At which pressure does the lattice parameter c of GeSb2Te4 (I-4m2) reach 11.77 Å, within 0.01 Å? Calculations with LDA in CP2K 2026.2 answer this. Calculations can be done at 0, 0.5, 1 and 2 GPa and at no other setting.

The search begins at 0 GPa, with a result of 11.85 Å. It is known that pressure usually shortens the lattice parameters. With the current value too high, the search continues at 0.5 GPa, which yields 11.80 Å.

The last two runs, joined by a straight line, point to about 0.80 GPa. At 1 GPa, the nearest setting available, the result is 11.75 Å. The neighbouring settings 0.5 GPa and 1 GPa give results on either side of 11.77 Å, but neither lies within the tolerance. The closer of the two is 1 GPa, with 11.75 Å. A straight line between the two results reaches 11.77 Å at about 0.80 GPa.